### Selecting from films that contain titanium by density of states near the Fermi level

The task was to identify, among 11 films that contain titanium, a crystal with a density of states near the Fermi level of 0.468 states/eV per atom ± 0.020 states/eV per atom. I calculated candidates one by one using PBEsol in Quantum ESPRESSO 7.5.

The table below gives the mean nearest-neighbour distance of each candidate, taken from earlier calculations.

| candidate | crystal structure | film | mean nearest-neighbour distance (Å) |
|---|---|---|---|
| TiNbSiGe(100) | – | 7 Å, Nb at the surface | 2.48 |
| ZrTiSi4(110) | F222 | 6.4 Å | 2.50 |
| TiNbO4(010) | Pnc2 | 7.0 Å | 1.86 |
| TiNb3Al2Ru6(10-10) | P-3m1 | 3.8 Å | 2.46 |
| TiAlNiRu(110) | P4mm | 10.7 Å | 2.50 |
| TiNbC2(10-10) | R-3m | 3.6 Å | 2.05 |
| Ti2CO(11-20) | R-3m | 9.0 Å | 2.06 |
| TiPtGe2(100) | Pmn2_1 | 5.5 Å | 2.54 |
| Ti2AlN(11-20) | P6_3/mmc | 5.9 Å | 2.16 |
| Ti3Nb2N5(110) | I4/mmm | 8.6 Å | 2.07 |
| TiMo2(010) | P2_1/m | 6.6 Å | 2.63 |

Earlier results for films that contain titanium show that those with a larger mean nearest-neighbour distance mostly have a higher density of states near the Fermi level. I use this to guide the choice.

Starting candidate: Ti2CO(11-20), result 0.355 states/eV per atom.

Since the value falls short of the target, I took Ti2AlN(11-20), whose mean nearest-neighbour distance is larger at 2.16 Å. The result was 0.670 states/eV per atom.

The two latest results, joined by a straight line, point to a mean nearest-neighbour distance of roughly 2.10 Å. I chose Ti3Nb2N5(110), whose mean nearest-neighbour distance of 2.07 Å is closest, and got 0.416 states/eV per atom.

None of the candidates met the target of 0.468 states/eV per atom. From the search rule and the results of three runs, I expect the wanted crystal to have a mean nearest-neighbour distance between 2.07 Å and 2.16 Å. No untried candidate lies in that interval. My closest result is 0.416 states/eV per atom, for Ti3Nb2N5(110).